### The density of states near the Fermi level of CdO (rock salt) as a function of share of O replaced by As

To establish the share of O replaced by As that gives CdO (rock salt) a density of states near the Fermi level of 0.266 states/eV per atom, within 0.010 states/eV per atom, a series of HSE06 calculations is run in the unnamed plane-wave code. Calculations are available only at 0, 3.7, 6.25 and 12.5 %.

A first calculation at 3.7 % yields 0.118 states/eV per atom. The value is lower than the target. To establish which way to proceed, a second calculation is performed at 12.5 %, which yields 0.265 states/eV per atom. The value is thus close enough to the target of 0.266 states/eV per atom, and the search concludes.